# Finding the share of Si replaced by Ga that gives Co3PdSi4 (R3) a chosen lattice parameter c

This section looks for the share of Si replaced by Ga that gives Co3PdSi4 (R3) a lattice parameter c of 7.93 Å, allowing a tolerance of 0.01 Å. The calculations were carried out with PBEsol in the unnamed plane-wave code. The calculations were limited to the settings 0, 6.25, 12.5 and 25 %. Any answer therefore refers to one of these values rather than to a point in between.

Starting at 6.25 % gives a value of 7.90 Å. Since this is too low and a single run gives no direction, a second run followed at 0 %, giving 7.87 Å. A linear estimate from the last two runs puts the target at roughly 12.5 %, so the next run was at 12.5 %, the closest setting available. It gives 7.93 Å. This is close enough to 7.93 Å to meet the tolerance, and so the search ended.